### The minimum direct gap of crystals that contain sodium compared with a target value

We look for a crystal with a minimum direct gap of 3.440 eV, allowing 0.200 eV, among 9 crystals that contain sodium. One candidate at a time is calculated with r2SCAN in GPAW.

The mean atomic mass of each candidate is already known and is listed in the table below.

```
candidate          structure  mean atomic mass (u)
NaMg2AlSe4             I-42m                    52
KNaH4N2                   Pm                    12
NaPCO                    R3m                    20
K3NaCr2O8              P-3m1                    27
BaNaTiNbO6             F-43m                    40
NaAuTe4                 P2/c                   122
NaTlCl3                Fm-3m                    67
Na3YCl6                  R-3                    37
NaMgF3      cubic perovskite                    21
```

Within crystals that contain sodium, the minimum direct gap has mostly been smaller where the mean atomic mass is higher, according to earlier results. This rule, limited to crystals that contain sodium, steers the choice of candidates. First calculated is NaMg2AlSe4, and the result is 3.239 eV. Because this is too low, we try BaNaTiNbO6, which has a lower mean atomic mass (40 u), and obtain 2.076 eV. The result for BaNaTiNbO6 moved away from the target, against the rule of thumb, so the mean atomic mass is not all that counts. The search continues. Since the result lies below the target, we turn to a crystal with a lower mean atomic mass. This is NaPCO, at 20 u, and it gives 3.502 eV. This crystal is the one that was looked for, so the search ends here.